The task is to determine the strain along [001] under uniaxial stress that brings the band gap of Ga3P2N (Cmc2_1) to 1.52 eV, allowing a deviation of 0.01 eV. Each run is a PBEsol calculation in Quantum ESPRESSO. Consider only 0, +0.8, +1.6 and +2.4 %, since runs at any other setting are not possible here.

We begin at +2.4 % and obtain 1.42 eV. The first value is too low, and it was obtained at an end of the range. Only one direction is left. Setting +0.8 % gives 1.50 eV. We proceed further, to 0 %, because the previous step fell short. It gives 1.52 eV. This lies within the tolerance, and the search ends.